At which share of Rh replaced by Al does the entropy at 298 K of CuRhO2 (R-3m) reach 18.8 J/(K·mol of atoms), within 0.2 J/(K·mol of atoms)? Calculations with PBEsol in VASP answer this. Only the settings 0, 33.3, 66.7 and 100 % are available for runs.

The result of the first run, at 100 %, is 16.4 J/(K·mol of atoms). The first run used a setting at one end of the available range, and its result was too low. Only settings on one side of it remain, so the next run uses 66.7 %, which gives 17.6 J/(K·mol of atoms).

Following a straight line through the last two runs, the target lies near 33 %. The next run uses 33.3 %, the nearest setting, and gives 18.9 J/(K·mol of atoms). This meets the target of 18.8 J/(K·mol of atoms) within the tolerance, and no further runs are needed.